## Search for a target formation energy among crystals of 5 elements

We looked for a formation energy of -1.68 eV/atom, within 0.10 eV/atom, among 14 crystals of 5 elements. One candidate at a time was calculated with PBEsol in the unnamed code.

For each candidate, the mean nearest-neighbour distance has been calculated previously. The values are collected below.

```
candidate,mean nearest-neighbour distance (Å)
BaLiAgGeSe4 (I-4),2.55
La2AuPt3SiSn3 (P1),2.68
ScAlCu2SeS3 (P1),2.30
Ge2BiSbTe4Se (Cm),2.80
Na4AlGaNi2F14 (C2/m),1.96
Ta2FeRuPb4O12 (I4/mmm),2.11
Al2Ga3InAs4N2 (Cm),2.13
Fe6CoNi2Pd2Pt (Cm),2.51
BaSrZrSnO6 (P4_2/mmc),2.22
Ga2In2Bi2SbAs (R3m),2.69
HfSiGe4Sn2O16 (P1),1.76
Al3In3SbAs4P (Cm),2.48
Al2GaInBAs5 (R3m),2.36
Sr2Ca2BiSbO (I4mm),2.76
```

In earlier results for crystals of 5 elements, crystals whose mean nearest-neighbour distance is larger mostly have a higher formation energy. We rely on this trend when selecting candidates.

Al2Ga3InAs4N2 was calculated first and gave a formation energy of -0.36 eV/atom.

To lower the result, the next candidate needed a smaller mean nearest-neighbour distance. HfSiGe4Sn2O16, with 1.76 Å, gave -1.91 eV/atom.

Since the value was below the target, we chose a crystal with a larger mean nearest-neighbour distance. The choice was Na4AlGaNi2F14, at 1.96 Å, which gave -2.61 eV/atom.

The value for Na4AlGaNi2F14 moved away from the target, which the rule of thumb did not predict. Other factors besides the mean nearest-neighbour distance are involved. With the result below the target, we turned to Ta2FeRuPb4O12, whose mean nearest-neighbour distance of 2.11 Å is larger. It yielded -1.75 eV/atom.

It is therefore the crystal that was looked for. The search required four runs.